Which biaxial strain in the (111) plane gives AsTe (rock salt) a mean nearest-neighbour distance of 2.9644 Å, within 0.0006 Å? To find out, we calculate the mean nearest-neighbour distance with PBE in VASP at several settings. Only the settings -1, -0.5, 0, +0.5 and +1 % are open to calculation, and no values in between can be tried.

At 0 %, the starting point, the result is 2.9670 Å. So far the value is too high. Physics gives a clear hint here: stretching a crystal usually moves its atoms apart. Following that hint, we move to −1 % and obtain 2.9613 Å. Drawing a straight line through the last two results, we expect the target at roughly −0.46 %. We run at −0.5 %, the closest available setting, and obtain 2.9646 Å. This result lies within the tolerance, which completes the search.